The search ran over 11 crystals of three elements, looking for a longitudinal speed of sound of 3.1 km/s within 0.2 km/s. Candidates were calculated one after another with MACE-MPA-0 in MACE 0.3.16.

Here is the mean nearest-neighbour distance for each candidate, as known from earlier calculations.

\begin{tabular}{lrr}
\hline
candidate & structure & mean nearest-neighbour distance (Å) \\
\hline
InNi2Sn & Heusler & 2.74 \\
MgCd4Te5 & Imm2 & 2.86 \\
Co3Ni2Si10 & C2/m & 2.32 \\
Co2CuRu & P-6m2 & 2.55 \\
Ga4SiPb & R3m & 2.73 \\
NbCo2Cu & P3m1 & 2.54 \\
TiTaC & P-3m1 & 2.15 \\
Nb3CrN4 & C2/m & 2.14 \\
TiNb2Ru3 & P4/mmm & 2.70 \\
NiIrSn4 & P4/mmm & 2.74 \\
TaWMo2 & P2/m & 2.76 \\
\hline
\end{tabular}

The choice was guided by earlier results for crystals of three elements, where those with a larger mean nearest-neighbour distance mostly had a lower longitudinal speed of sound. We started with TiNb2Ru3, which gave 5.6 km/s. The value was too high. Next came MgCd4Te5, a crystal with a larger mean nearest-neighbour distance (2.86 Å), and it gave 3.1 km/s. That result met the target, and we were done after two runs.